I look among 14 crystals of space group R-3m for one with a minimum direct gap of 0.9 eV within 0.1 eV, calculating each candidate in turn with LDA in SIESTA.

For each candidate, the volume per atom is available from earlier calculations:

```
candidate	volume per atom (Å³)
TlBiTe2	33.174
ZnSiN2	8.380
MgZnSe2	19.114
GaS	20.866
ZrNCl	16.573
Y2Se3	26.816
NaBiS2	22.958
Mg6As3P	22.756
KScO2	12.959
MgPbSe2	24.121
K4ZnP2	31.479
AuIrSe2	21.729
ScAgO2	13.137
ScAlN2	9.542
```

I chose candidates with this in mind: among crystals of space group R-3m, earlier results show that the minimum direct gap is mostly smaller where the volume per atom is larger. My first calculation is for ZrNCl and gives 2.1 eV. Too high, so next comes MgPbSe2 with a larger volume per atom of 24.121 Å³, giving 0.9 eV. With this result, the search is complete. This is the crystal I was after.